# Finding a given maximum zone-centre phonon frequency without LO shift within crystals that contain gallium

Which of 14 crystals that contain gallium has a maximum zone-centre phonon frequency without LO shift of 670.5 cm⁻¹, within 20.0 cm⁻¹? The maximum zone-centre phonon frequency without LO shift is calculated with MACE-MPA-0 in MACE 0.3.16, one candidate at a time.

From earlier calculations, the candidates have the following mean nearest-neighbour distances:

| candidate | structure | mean nearest-neighbour distance (Å) |
|---|---|---|
| Sc2GaInN4 | I4/mmm | 2.20 |
| GaAs | rock salt | 2.67 |
| La2AlGaS6 | P4/mmm | 2.53 |
| AlGa4As4P | I-4m2 | 2.45 |
| LaLuGa2O6 | P4/mmm | 2.08 |
| Mn2GaCdNi4 | R-3m | 2.49 |
| Ga2HgPb2O6 | R-3m | 1.96 |
| GaIr3 | Cu3Au type | 2.74 |
| AlGa4N5 | I-4 | 1.93 |
| GaNi3Bi | P-6m2 | 2.44 |
| Ga5As3P2 | Cm | 2.42 |
| GaIn5SbAs5 | Cm | 2.64 |
| Al2Ga3InP6 | P3m1 | 2.39 |
| GaN | R-3m | 1.75 |

Earlier results for crystals that contain gallium show that a larger mean nearest-neighbour distance mostly goes with a lower maximum zone-centre phonon frequency without LO shift. This guides the choice.

For GaIr3, the first candidate, the maximum zone-centre phonon frequency without LO shift comes out as 167.7 cm⁻¹. Below the target. Next is Ga2HgPb2O6, whose mean nearest-neighbour distance is smaller at 1.96 Å, giving 675.7 cm⁻¹. This is the crystal the search was looking for.